# Setting the lattice parameter b of Ga2SeS (single layer) through the share of Ga replaced by Al

The question is at which share of Ga replaced by Al the lattice parameter b of Ga2SeS (single layer) reaches 9.794 Å, within 0.003 Å. I answer it with PBEsol calculations in GPAW. I can run the calculations at 0, 16.7, 50 and 83.3 % and at no other settings.

The first run, at 0 %, gives 9.787 Å. A value below the target came from the very first run, which used an extreme setting. Only the settings on the opposite side are left, and 50 % is tried next, giving 9.820 Å. A straight line through the last two results points to about 11 %. I run 16.7 %, the closest setting available, and it gives 9.795 Å. It falls within the tolerance, which ends the search after three runs.

Here are all of those runs in one table, in the order I made them.

```
share replaced (%)  b (Å)
0                   9.787
50                  9.820
16.7                9.795
```